## Searching among crystals that contain indium for a given longitudinal speed of sound

Which of 11 crystals that contain indium has a longitudinal speed of sound of 6.1 km/s, to within 0.2 km/s? The longitudinal speed of sound is calculated with MACE-MPA-0 in MACE 0.3.16, one candidate at a time.

The mean atomic mass of each candidate is already known and is given in the table below.

```
candidate    structure  mean atomic mass (u)
Y3Sc2InN6         C2/m                  46.3
GaIn4Sb5          Imm2                 113.8
InBSbN             R3m                  65.3
Al3GaIn4P8        P3m1                  53.6
In4Au4Sn3Sb         Pm                 143.8
InN          rock salt                  64.4
In2Ni3Ag        P6/mmm                  85.6
ScInN2          Pmn2_1                  46.9
AlInO3             R3m                  38.0
AlGaIn6N8         P3m1                  56.1
In2Ag3Sn        P4/mmm                 112.0
```

In earlier results for crystals that contain indium, those with a higher mean atomic mass have mostly had a lower longitudinal speed of sound, so we choose candidates with this in mind. Starting with Y3Sc2InN6, the calculation gives 7.5 km/s. Since the value is too high, we choose InN, with a higher mean atomic mass of 64.4 u, and obtain 6.0 km/s. This crystal is therefore the one we wanted, found after two runs.